# Screening crystals that contain cadmium for their shear modulus

Among 10 crystals that contain cadmium, which one has a shear modulus of 17.2 GPa to within 1.0 GPa? We calculate the shear modulus with PBEsol in VASP, taking one candidate at a time.

We begin from the mean nearest-neighbour distance of the candidates, taken from earlier calculations and given in the table that follows.

```
candidate            mean nearest-neighbour distance (Å)
MgCdTe2 (P-4m2)                                     2.79
Cd3PbSe2S2 (I4/mmm)                                 2.76
CdSn2Te2Se (P3m1)                                   3.00
K2CdCl4 (I4/mmm)                                    2.70
Na2Cd3Te4 (P-43m)                                   2.89
MgCd3 (Cu3Au type)                                  3.08
K4CdBi2 (R-3m)                                      3.23
CdGeN2 (R3m)                                        1.92
ScCdPS (R3m)                                        2.48
Cd2GeSnO6 (R3)                                      1.99
```

Earlier results for crystals that contain cadmium show that those with a larger mean nearest-neighbour distance mostly have a lower shear modulus. We use this to guide the choice among the candidates.

We begin with K2CdCl4, whose shear modulus comes out at 9.1 GPa. To raise the value, the next candidate is ScCdPS, with a smaller mean nearest-neighbour distance, namely 2.48 Å. Its result is 11.7 GPa. From a straight line through the two latest results, the target should be near a mean nearest-neighbour distance of 2.01 Å. The nearest candidate left is Cd2GeSnO6, at 1.99 Å, with a result of 79.7 GPa. Here the search stops with no hit. The rule behind the search, applied to the results gathered so far, calls for a mean nearest-neighbour distance between 1.99 Å and 2.48 Å. No candidate left untried lies between these bounds. The best result obtained is still that of ScCdPS, which gave 11.7 GPa.